Finding which of the crystals of space group C2/m that contain oxygen reach a wanted transverse speed of sound

The question is which of 11 crystals of space group C2/m that contain oxygen has a transverse speed of sound within 0.05 km/s of 3.86 km/s. Calculations with SevenNet-0 in SevenNet are made for one candidate after another. The volume per atom of each candidate is known from earlier calculations. The following table lists these values.

```
candidate	volume per atom (Å³)
ScGaO3	12.16
AlGa2Cu3O6	10.97
Sr4IrRuO8	14.21
ScTaO4	14.04
LuAg2RuO4	14.46
HfTi2WO8	11.69
HfGeO4	13.10
CaMgCdO3	14.71
Ca2HfRuO6	12.48
Li3AlGa2O6	8.90
Na3Ti2CoO6	10.83
```

Among crystals of space group C2/m that contain oxygen, a larger volume per atom mostly goes with a lower transverse speed of sound, as earlier results show. The search uses this to choose the next candidate.

The first calculation is for ScTaO4. It yields a transverse speed of sound of 2.94 km/s. Since the result is too low, AlGa2Cu3O6 is chosen next for its smaller volume per atom of 10.97 Å³. It yields 3.06 km/s. Being below the target, this calls for a candidate with a smaller volume per atom. Li3AlGa2O6, at 8.90 Å³, gives 3.88 km/s. This crystal is therefore the one that was sought.